## Target volume per atom for BaTiO3 (cubic perovskite): scan of pressure

Which pressure gives BaTiO3 (cubic perovskite) a volume per atom of 12.665 Å³ within 0.020 Å³? Runs with rigid-ion Morse in LAMMPS answer this. Calculations can be run at 0, 2, 4 and 6 GPa and at no other settings.

First run at 0 GPa gives 12.824 Å³.

The value so far is too high. Since pressure lowers the volume per atom, the next setting is 4 GPa, which gives 12.529 Å³.

The last two runs, joined by a straight line, put the target near 2.2 GPa. At 2 GPa, the closest setting available: 12.672 Å³.

That matches 12.665 Å³ within tolerance, and the search stops here, after three runs.